In this section I try to find which of 10 crystals that contain tin has an effective hole mass of 1.71 mₑ to within 0.07 mₑ, calculating the effective hole mass of one candidate after another with vdW-DF-C09 in SIESTA. For the structures, I used geometries that had been relaxed earlier with PBEsol.

Earlier calculations provide the band gap of all the candidates, and these values are collected in the following table.

```
candidate    structure  band gap (eV)
MgZnSn2O6           R3          1.961
ZnGeSn2O6           R3          1.875
Tl2SnPbIBr5       Pmmm          0.530
Mg2SiSnN4          I-4          2.266
Sr2ZrSnO6         P4/m          3.145
Rb2SnPbIBr5       Pmmm          0.674
HfSnO4           P-4m2          1.805
Si4SnC5           P3m1          0.752
Mg2GeSnO6           R3          3.109
K2SnPbIBr5        Pmmm          0.642
```

The choice of candidates was guided by earlier results for crystals that contain tin, which show that those with a larger band gap mostly have a larger effective hole mass as well.

The search begins with MgZnSn2O6, for which the calculation gives 2.06 mₑ. The result is too high, which points to a smaller band gap. The next candidate is therefore HfSnO4, with a band gap of 1.805 eV, and it gives 1.69 mₑ. This meets the target of 1.71 mₑ within the tolerance, so the search ends with this crystal after two runs.